Searching among crystals that contain aluminium for a given mean nearest-neighbour distance

The question addressed here is which of 10 crystals that contain aluminium has a mean nearest-neighbour distance of 2.112 Å, within 0.030 Å. The mean nearest-neighbour distance is calculated with r2SCAN in VASP for one candidate at a time.

The mean atomic mass of each candidate is already known and is listed in the table below.

```
candidate           mean atomic mass (u)
KZr2AlO6 (Pmmm)                     34.5
AlGaIn2As4 (Cm)                     78.3
AlGaIn3P5 (C222_1)                  59.6
Nb3AlC2 (P6_3/mmc)                  55.0
AlGa2As3 (Pm)                       65.2
AlIn5As3P3 (Cm)                     76.6
YAl2InN4 (Pmmm)                     39.2
AlCuAgPt (Pmmm)                     98.4
Al2O3 (R-3c)                        20.4
Al2GaInO6 (Cm)                      33.5
```

Previous results for crystals that contain aluminium suggest a common trend: where the mean atomic mass is higher, the mean nearest-neighbour distance is mostly larger as well, and the search draws on this. The first candidate is AlGaIn2As4, and its mean nearest-neighbour distance is calculated to be 2.502 Å. With the value too high, the next choice is Nb3AlC2, which has a lower mean atomic mass of 55.0 u and gives 2.306 Å. A linear estimate from the two latest results gives a mean atomic mass of about 31.9 u for the target, and Al2GaInO6, which at 33.5 u comes nearest among the remaining crystals, gives 1.854 Å. The last two results, joined by a straight line, point to a mean atomic mass of about 45.8 u. The search therefore continues with YAl2InN4, whose mean atomic mass of 39.2 u is the closest among those left, and obtains 2.225 Å. A linear estimate based on the last two results suggests a mean atomic mass of about 37.5 u. Of the remaining crystals, KZr2AlO6 (34.5 u) lies nearest to this, and its result is 2.023 Å. After five runs, the search ends without a match. Taken together with the rule that guided the selection, the results so far place the wanted crystal at a mean atomic mass between 34.5 u and 39.2 u, yet none of the candidates still untried falls within that interval. The closest result obtained was that of KZr2AlO6, at 2.023 Å.